At what biaxial strain in the (001) plane does the density of BaCu2S2 (I4/mmm) come to 5.720 g/cm³, within 0.009 g/cm³? This is answered by calculations with PET-OMat-S+D3(BJ), carried out in UPET. The data set contains runs for 0, +1, +2 and +3 %, and for no other settings.

Starting at 0 %, the calculation gives 5.914 g/cm³. The value so far is too high. Since stretching a crystal usually lowers its density, the next run uses +2 %, which gives 5.795 g/cm³. The last two runs define a straight line that meets the target at about +3.3 %. The nearest setting available is +3 %, where the calculation gives 5.726 g/cm³. This is within the tolerance, and the search ends after three runs.